**Screening of crystals that contain oxygen for transverse speed of sound**

Calculations with MACE-MPA-0 in MACE 0.3.16, made for one candidate at a time, are used to identify which of 13 crystals that contain oxygen has a transverse speed of sound of 2.922 km/s, within 0.080 km/s.

The table below gives the mean atomic mass of each candidate, which is available in advance.

| candidate | mean atomic mass (u) |
|---|---|
| Al2SiSnO6 (R3) | 29.7 |
| BaPbSO2 (P4/mmm) | 81.7 |
| NaLuZr2O6 (Fm-3m) | 47.6 |
| Ni2CuO3 (Cmmm) | 38.2 |
| Zn2CuO3 (P3m1) | 40.4 |
| Hf8B3NO4 (R-3m) | 96.1 |
| KBaNbSnO6 (F-43m) | 48.4 |
| NbIr2RuO8 (Cmmm) | 58.9 |
| CaCdO2 (P4/mmm) | 46.1 |
| SrTi2PbO6 (Fm-3m) | 48.7 |
| KLaZr2O6 (Fm-3m) | 45.6 |
| In4TeSeO4 (C2/m) | 73.0 |
| ReMo2O9 (P-3m1) | 43.5 |

Previous results show a trend within crystals that contain oxygen: a higher mean atomic mass mostly goes with a lower transverse speed of sound. The search uses this to choose. Calculation begins with In4TeSeO4, which gives 2.038 km/s. Since the result falls short of the target, the next candidate is SrTi2PbO6, with a lower mean atomic mass of 48.7 u. Its result is 3.858 km/s. A straight line through the last two results places the target at a mean atomic mass of about 61.2 u. Of the remaining candidates, NbIr2RuO8 comes closest (58.9 u), and it gives 2.729 km/s. The search ended without a match. Based on the results gathered and the rule that guided the search, the wanted crystal was expected to have a mean atomic mass between 48.7 u and 58.9 u, yet none of the untried candidates fell within that range. The closest result was that of NbIr2RuO8, at 2.729 km/s.